The question is at which pressure the density of Ga2TeSe (P-6m2) reaches 5.85 g/cm³, within 0.02 g/cm³. Calculations with LDA in GPAW answer it. Calculations are available only at 0, 1, 2, 3 and 4 GPa, so the answer must be chosen from these settings.

The search begins at 1 GPa with a value of 5.67 g/cm³. Because pressure raises the density, a value that is too low calls for a move to 3 GPa. That setting gives 5.92 g/cm³. A straight line through the two latest results gives about 2.4 GPa for the target. The nearest available setting, 2 GPa, yields 5.80 g/cm³. Between the neighbouring settings 2 GPa and 3 GPa the result crosses 5.85 g/cm³, but no available setting lands within the tolerance. The closest is 2 GPa, at 5.80 g/cm³. A linear estimate puts the crossing at about 2.4 GPa.